Search over biaxial strain in the (0001) plane for a target volume per atom in Zn2Cd3Hg2Te7 (R3m)

We have been determining, by calculation with PW91 in SIESTA, which biaxial strain in the (0001) plane gives Zn2Cd3Hg2Te7 (R3m) a volume per atom of 33.99 Å³ to within 0.05 Å³. The calculations could only be carried out at 0, +0.75, +1.5 and +2.25 %, so the answer has to be read from these settings.

The first run, at 0 %, gave 33.66 Å³. Since stretching a crystal usually gives it more volume, and the value found so far was too low, the search shifted to +0.75 %, where the result was 33.99 Å³. That is close enough to the target of 33.99 Å³, and no further runs were needed.